The aim here is to find the biaxial strain in the (0001) plane at which the volume per atom of LaYCl6 (P-6) reaches 26.117 Å³, within 0.050 Å³. This is done with calculations using PBE in SIESTA. Calculations can only be carried out at the following settings: 0, +1, +2 and +3 %.

The value at 0 %, the first setting tried, is 25.729 Å³. Because stretching a crystal usually gives it more volume, and the value at this point is too low, it makes sense to move to +2 %. This run gave 26.247 Å³. The target lies between the results at 0 % and +2 %, so the next run is at +1 %, between the two. It gives 25.979 Å³. No setting gives a result within the tolerance. The settings +1 % and +2 % are next to each other, and the target of 26.117 Å³ falls between their results. Of the two, +2 % comes closest with 26.247 Å³, and a linear interpolation places the target at roughly +1.5 %.